The task is to find the biaxial strain in the (110) plane at which FeSi (P2_13) has a volume per atom of 10.470 Å³, within 0.030 Å³, using r2SCAN in VASP. Calculations are available only at the following settings: -4.5, -3, -1.5 and 0 %.

At 0 %, the first run yields 10.681 Å³. It is known that stretching a crystal usually gives it more volume. As the value is too high, the search moves to -3 % and obtains 10.231 Å³. By a linear estimate, the target lies at about -1.4 %. The next run uses the nearest available setting, -1.5 %, and gives 10.452 Å³. The target of 10.470 Å³ is thus met within the tolerance, and the search stops here.